Runs with r2SCAN in the unnamed plane-wave code determine the pressure at which ZrO2 (P4_2/nmc) has a birefringence of -0.1090, within 0.0010. Only the settings 0, 1.5, 3 and 6 GPa are available for this search.

A first run at 0 GPa returns -0.1312. The opening run takes the outermost setting and falls short of the target. No setting lies further out, so the next candidate is 1.5 GPa. It gives -0.1247.

The last two runs, joined by a straight line, point to about 5.1 GPa. The search takes 6 GPa, the nearest available, and obtains -0.1093. This result is close enough to -0.1090, and the search ends after three runs.